### The density of NbWCN (Pmma) as a function of biaxial strain in the (001) plane

We searched for the biaxial strain in the (001) plane that brought the density of NbWCN (Pmma) to 12.587 g/cm³, to within 0.030 g/cm³, using PET-OMAD-S calculations in UPET. Only a fixed set of settings was available for the simulations: -4.5, -3, -1.5 and 0 %.

The initial run was made at -1.5 % and gave 12.364 g/cm³. The value so far was too low. Since stretching a crystal usually lowers its density, the next run used -4.5 %, which gave 12.762 g/cm³. A linear estimate from the last two runs put the target near -3.2 %, so the run was made at -3 %, the closest setting available. It gave 12.567 g/cm³. With that, the target of 12.587 g/cm³ was met, and the search stopped.

The table below lists every run described above, in the order in which it was made.

| strain (%) | density (g/cm³) |
|---|---|
| -1.5 | 12.364 |
| -4.5 | 12.762 |
| -3 | 12.567 |